Using CP2K with PBE+D3, we calculate the mean nearest-neighbour distance of one candidate at a time until one of the 12 crystals of two elements comes within 0.04 Å of 2.76 Å. For every candidate we already know the mean atomic mass, as the following table shows.

```
candidate	mean atomic mass (u)
Bi2Te3 (R-3m)	160.15
LaAs (rock salt)	106.92
LaB12 (Fm-3m)	20.66
PbO (Pbcm)	111.60
SiSn (zinc blende)	73.40
BaAs2 (P6/mmm)	95.72
MgS (rock salt)	28.18
LaAs (zinc blende)	106.92
LaS (rock salt)	85.48
Bi2Se3 (Pnma)	130.97
GaN (rock salt)	41.87
BiCl3 (P-31m)	78.83
```

The search is guided by a trend seen in earlier results for crystals of two elements, where a higher mean atomic mass mostly goes with a larger mean nearest-neighbour distance. The search starts at GaN, and the mean nearest-neighbour distance we obtain is 2.13 Å. We fell short, so next comes LaAs (rock salt), whose mean atomic mass of 106.92 u is higher. Its result is 3.08 Å. Fitting a straight line through the last two points, we aim for a mean atomic mass of about 85.01 u. That leads us to LaS (85.48 u), which gives 2.92 Å. From the last two results, a straight line suggests a mean atomic mass of roughly 64.04 u. Among the candidates still open, SiSn is closest with 73.40 u. It gives 2.63 Å. A straight line through the last two results puts the target at a mean atomic mass of about 78.82 u. Of the candidates left, BiCl3 comes nearest, with 78.83 u, and it gives 2.76 Å. That is within the tolerance, so this crystal is the one we wanted.